Task for NiSi2 (fluorite): tune the pressure until the mean nearest-neighbour distance hits 2.3062 Å, within 0.0030 Å. All runs use PBEsol in Quantum ESPRESSO 7.5. The only settings we can calculate are 0, 4, 8 and 12 GPa.

The run at 0 GPa gives 2.3337 Å. We know that pressure usually brings the atoms closer together. With the value too high, the next setting is 4 GPa, and it returns 2.3167 Å. From the last two runs a straight line gives roughly 6.5 GPa. We take 8 GPa as the nearest setting. Result: 2.2997 Å. The available settings offer no match. 4 GPa and 8 GPa are neighbours whose results enclose 2.3062 Å, and both miss it by more than the tolerance. The nearest is 8 GPa, which gives 2.2997 Å, and a straight line between the results crosses the target near 6.5 GPa.

The following table collects the runs above in chronological order.

```
pressure (GPa)  mean nearest-neighbour distance (Å)
0                                            2.3337
4                                            2.3167
8                                            2.2997
```